This search determines the volume per atom that gives BiTe (rock salt) a pressure of 2.4 GPa within 0.2 GPa. Each run is a BLYP+D3(BJ) calculation in VASP. The available settings are limited to 31.952, 32.618, 33.855 and 34.616 Å³.

The search begins at 34.616 Å³, which gives -1.7 GPa. The last result is too low. Given that a smaller volume means a higher pressure, the search moves to 33.855 Å³. This setting yields -0.7 GPa. The linear estimate from the last two runs is about 31.50 Å³. The closest setting that can be run is 31.952 Å³, and it gives 2.4 GPa. The result lies close enough to the target of 2.4 GPa, so no further run is needed.